The task is to pick from 9 crystals of space group P-3m1 the one whose maximum zone-centre phonon frequency without LO shift is 568.69 cm⁻¹, to within 20.00 cm⁻¹. Each candidate in turn is calculated with PET-OMAD-S, using UPET. The mean nearest-neighbour distance of every candidate is known from earlier calculations. The table lists them.

```
candidate   mean nearest-neighbour distance (Å)
CaAl2Ga2                                   2.68
Zr2RuN3                                    2.20
HfTiTaN3                                   2.17
Ge2Sn                                      2.51
ZnAl2Pt                                    2.53
TiNbPb2Se6                                 2.67
InAg2Au                                    2.88
CaCd2Sb2                                   2.93
Na2HgCl3                                   2.84
```

A guide for crystals of space group P-3m1: when the mean nearest-neighbour distance is larger, the maximum zone-centre phonon frequency without LO shift is mostly lower. Earlier results show this. We start with Ge2Sn, which gives 253.30 cm⁻¹. Since the value is too low, the next candidate has a smaller mean nearest-neighbour distance. That is HfTiTaN3, with 2.17 Å. Its result is 593.59 cm⁻¹. A linear estimate from the last two points gives a mean nearest-neighbour distance of about 2.19 Å. Of those left, Zr2RuN3 comes nearest, with 2.20 Å. It gives 577.76 cm⁻¹. The target was 568.69 cm⁻¹, and this crystal meets it. We stop after three runs.